The aim is to find, among 8 crystals that contain barium, one with a shear modulus of 70 GPa within 3 GPa. Candidates are calculated one by one using PBEsol in VASP. Each candidate's formation energy has already been calculated. The values are summarised in the table below.

```
candidate           formation energy (eV/atom)
BaZrAl2O6 (P4/mmm)                       -3.00
BaSrTiSnO6 (F-43m)                       -2.78
BaBe2P2 (I4/mmm)                         -0.76
BaPb3Te4 (Pm-3m)                         -0.68
BaNb2PbO6 (Fm-3m)                        -2.56
BaTiSe3 (P3m1)                           -1.24
BaTaAlPbO6 (F-43m)                       -2.72
BaNaHfNbO6 (F-43m)                       -3.05
```

In earlier results for crystals that contain barium, crystals whose formation energy is higher mostly have a shear modulus that is lower. This trend steers the search.

The search starts with BaSrTiSnO6. Its shear modulus comes out at 102 GPa.

Since the value is too high, BaTaAlPbO6 is tried next because of its higher formation energy of -2.72 eV/atom. Its result is 102 GPa.

Too high. The next choice is BaNb2PbO6, whose formation energy of -2.56 eV/atom is higher, and it yields 66 GPa.

After three runs, the workflow stops without finding a suitable crystal. The rule that guided the search, taken together with the values obtained, places the required formation energy between -2.72 eV/atom and -2.56 eV/atom. No untried candidate lies within that interval. The nearest value came from BaNb2PbO6, with 66 GPa.